Finding the biaxial strain in the (0001) plane that gives BaSrTi2O6 (R3m) a chosen volume per atom

We want to know at which biaxial strain in the (0001) plane the volume per atom of BaSrTi2O6 (R3m) comes to 12.43 Å³, allowing a deviation of 0.02 Å³. Calculations with PBE in VASP 6.6.1 give the answer. Keep in mind that the settings are fixed in advance. Only -2.4, -1.6, -0.8 and 0 % can be used.

As a starting point, we take 0 %. The result is 12.93 Å³. We know that stretching a crystal usually gives it more volume. With the current value too high, this points to −1.6 % as the next setting, which gives 12.60 Å³. From the last two runs, a linear estimate gives about −2.42 %. The run at −2.4 %, the nearest setting available, yields 12.44 Å³. This meets the tolerance, and the search finishes.